Which of 10 crystals of space group P4/mmm has a density of 2.545 g/cm³, within 0.400 g/cm³? We calculate the density with PBE in the unnamed plane-wave code, one candidate at a time.

The table below lists the mean atomic mass of each candidate, which is already known.

```
candidate  mean atomic mass (u)
Mg3TiCu4                     47
LaTlCl4                      81
MgS                          28
ZnCd2TeO2                    75
Ta3AlN4                      78
Al3FeCo2                     42
Si3Ge2                       46
Hf3AlN4                      77
AgRh4                       104
Ca3H2C                       22
```

Earlier results tell us something useful here: among crystals of space group P4/mmm, the density is mostly higher when the mean atomic mass is higher. The choice of candidates follows this trend. Our first run is for Mg3TiCu4, which gives 5.021 g/cm³. The value is too high, so we choose MgS, which has a lower mean atomic mass of 28 u. The calculation gives 2.668 g/cm³. We are within the tolerance now, so the search stops here with this crystal after two runs.